Selecting among crystals that contain cadmium by effective hole mass

The question is which of 12 crystals that contain cadmium has an effective hole mass of 0.77 mₑ, within 0.03 mₑ. The effective hole mass is calculated with GLLB-SC in GPAW, for one candidate at a time. The structures used here come from an earlier relaxation with PBEsol. For each candidate, the band gap is already known from earlier calculations. The following table gives these values.

| candidate | structure | band gap (eV) |
|---|---|---|
| ZnCdSi2S6 | R3 | 2.807 |
| Cd2HgSeS2 | I-4m2 | 1.181 |
| CdF2 | P6_222 | 7.628 |
| Cd5Te4Se | I-4 | 1.399 |
| MgZnCd2S4 | P3m1 | 2.962 |
| RbCdH2I3O | Cc | 4.433 |
| Zn2CdS3 | I-4m2 | 3.052 |
| BeCd3Se2S2 | P3m1 | 2.012 |
| Be3CdSeS3 | P3m1 | 3.638 |
| SrCdSbF | P4/nmm | 1.135 |
| Mg3Zn2CdTe6 | Cm | 2.352 |
| CdGeN2 | R-3m | 0.821 |

Earlier results for crystals that contain cadmium show that those with a larger band gap mostly have a larger effective hole mass. This guides the choice.

The search begins with BeCd3Se2S2, which gives 0.44 mₑ.

This falls short of the target. The next crystal, Be3CdSeS3, has a larger band gap of 3.638 eV. Its result is 0.77 mₑ.

So this crystal meets the target of 0.77 mₑ. The search stops.